Which of the crystals that contain molybdenum has the Young's modulus we need

Here is the search for a Young's modulus of 287 GPa, within 10 GPa, among 9 crystals that contain molybdenum. The Young's modulus was calculated for one candidate at a time, with MACE-MPA-0 in MACE. From earlier calculations, the formation energy of each candidate is as follows:

```
candidate          formation energy (eV/atom)
Ta2MoN3 (R32)                           −0.84
VMoSiC (P3m1)                           −0.21
TiCr3Mo4N8 (P3m1)                       −0.56
HfMo5N6 (P-31m)                         −0.52
HfMoGe (I4mm)                           −0.30
Ti2Mo5 (C2/m)                           −0.12
CoNiMo6B6 (C2/m)                        −0.51
NiRuMo (C2/m)                            0.04
Zr2Al12WMo (Pmmm)                       −0.35
```

Past results for crystals that contain molybdenum show the formation energy and Young's modulus moving in opposite directions for the most part, with a higher formation energy generally meaning a lower Young's modulus. That shaped the order of the search.

The first candidate was NiRuMo, with a Young's modulus of 175 GPa. Being below the target, this pointed towards a lower formation energy, so I took VMoSiC next, with a formation energy of −0.21 eV/atom, and got 194 GPa. Since the result is below the target, I picked Zr2Al12WMo, whose formation energy is lower, at −0.35 eV/atom. It came out at 212 GPa. That is too low, so the next candidate had a lower formation energy: CoNiMo6B6, at −0.51 eV/atom. It gave 456 GPa. I've come to the end of the search without finding a match. Going by the results so far and the rule we've been searching by, the crystal we want should have a formation energy between −0.51 eV/atom and −0.35 eV/atom, but none of the candidates I haven't yet tried falls in that range. Over four runs in all, the nearest I got was Zr2Al12WMo, at 212 GPa.